The task is to find, among 13 crystals that contain zirconium, one with a density of 9.92 g/cm³, within 0.20 g/cm³. Candidates are calculated one by one with AM05 in SIESTA. The table lists the mean atomic mass of each candidate, which is already known:

| candidate | mean atomic mass (u) |
|---|---|
| Zr2HfTiO8 (C222) | 44.7 |
| ZrTaN2 (C2/m) | 75.0 |
| BaSr2Zr3O9 (P-3m1) | 48.7 |
| KCaZrTaO6 (F-43m) | 44.7 |
| BaSrZr2O6 (P4/mmm) | 50.3 |
| BaSrZrTiO6 (Pm) | 46.0 |
| Zr2S (P6_3/mmc) | 71.5 |
| Zr3SiGe2N8 (Pm) | 39.9 |
| ZrHfTiSiS8 (I-4) | 50.2 |
| ZrTiO4 (I-4m2) | 33.8 |
| ZrTiVSi3 (Amm2) | 45.7 |
| ZrNF (half-Heusler) | 41.4 |
| ZrC (P6_3mc) | 51.6 |

For crystals that contain zirconium, mean atomic mass and density mostly rise together in earlier results. A higher mean atomic mass thus points to a higher density. This rule is limited to crystals that contain zirconium.

The search begins with ZrNF. The result is 5.97 g/cm³. The result is below the target, so we pick a crystal with a higher mean atomic mass. This is Zr2S, with 71.5 u. It yields 6.01 g/cm³. This is too low. The next candidate should have a higher mean atomic mass. ZrTaN2, at 75.0 u, gives 11.27 g/cm³. The range from 71.5 u to 75.0 u is where the wanted mean atomic mass should lie. That range follows from the results so far and the rule that guided the search. It contains no untried candidate. The closest result was 11.27 g/cm³, for ZrTaN2. The search ends here without a match.